Matching a target minimum direct gap within crystals that contain phosphorus

The question is which of 12 crystals that contain phosphorus reaches a minimum direct gap of 1.70 eV, within 0.05 eV. Each candidate is calculated in turn, with rev-vdW-DF2 in VASP 6.6.1.

For each candidate, earlier calculations provide the formation energy. These values are listed below.

| candidate | formation energy (eV/atom) |
|---|---|
| P8Se11S (P1) | −0.05 |
| GaBAsP (R3m) | −0.11 |
| AlB5P3N3 (P-6m2) | −0.03 |
| SrPbPI (R3m) | −1.09 |
| NaPO3 (R3m) | −2.04 |
| SnPSe3 (C2/m) | −0.20 |
| GaB5P2N4 (Cm) | −0.36 |
| B3PN2 (Cm) | −0.69 |
| YbGePBr (R3m) | −1.16 |
| Al2PCl (P3m1) | −0.36 |
| YbGePCl (R3m) | −1.28 |
| NiPSe3 (R-3) | −0.12 |

Among crystals that contain phosphorus, a higher formation energy mostly goes with a smaller minimum direct gap, according to earlier results. We use this to choose the next candidate.

The search starts with GaBAsP. Result: 1.11 eV. This is too low. The next choice is GaB5P2N4, whose formation energy is lower, at −0.36 eV/atom. It gives 1.42 eV. A straight line through the last two results puts the target at a formation energy of about −0.59 eV/atom. Of the candidates left, B3PN2 comes nearest with −0.69 eV/atom, and it gives 1.69 eV. With 1.69 eV, B3PN2 meets the target. The search ends after three runs.